**Screening crystals that contain cadmium for a chosen minimum direct gap**

A minimum direct gap of 0.98 eV, within 0.08 eV, is sought among 12 crystals that contain cadmium, calculating the candidates one by one with PBE+D3(BJ) in GPAW. All structures used here had previously been relaxed with r2SCAN.

The candidates and their known mean atomic mass are these:

| candidate | structure | mean atomic mass (u) |
|---|---|---|
| CdSb2 | Pna2_1 | 119 |
| Mg3Zn3Cd2S8 | Cmm2 | 47 |
| Zn4Cd2SnPbTe8 | Pm | 115 |
| Cd3TeSeS | Imm2 | 96 |
| Cd5HgS6 | Cm | 80 |
| Cd2TeSe | R3m | 108 |
| Cd2TeSe | P-4m2 | 108 |
| Cd2TeSe | P3m1 | 108 |
| Mg3Zn3Cd2Te8 | Cmm2 | 95 |
| Zn2CdSeS2 | P3m1 | 64 |
| ZnCdSi2O6 | R3 | 33 |
| MgZn2CdO4 | Amm2 | 41 |

Among crystals that contain cadmium, a higher mean atomic mass has mostly come with a smaller minimum direct gap in earlier results, which guides the selection.

The calculation for Mg3Zn3Cd2Te8, taken first, yields 1.42 eV. Since the result is too high, Cd2TeSe (R3m) is taken next, with its higher mean atomic mass of 108 u. It gives 0.21 eV. A straight line through the two latest results suggests a mean atomic mass near 100 u. The remaining crystal closest to it is Cd3TeSeS (96 u), with a result of 0.50 eV. The search ends here. Its guiding rule and the values found so far require a mean atomic mass between 95 u and 96 u, a range that none of the untried candidates occupies. The closest value, 1.42 eV, was found for Mg3Zn3Cd2Te8.